The objective was a lattice parameter a of 4.905 Å (tolerance 0.020 Å) for AlIn3O6 (R3), adjusted through the share of In replaced by Ga. Runs were done in Quantum ESPRESSO with LDA. Only the settings 0, 33.3, 66.7 and 100 % were available for runs.

The first run, at 0 %, gave 5.279 Å. Since the first run was already at the limit of the range and gave too high a value, the remaining settings all lay in one direction. 66.7 % was selected next. Result: 5.029 Å. A straight-line estimate through the last two results gave roughly 100 %. Rounded to the nearest available setting, 100 %, this yielded 4.904 Å. The result met the target of 4.905 Å within the tolerance, so no further runs were made.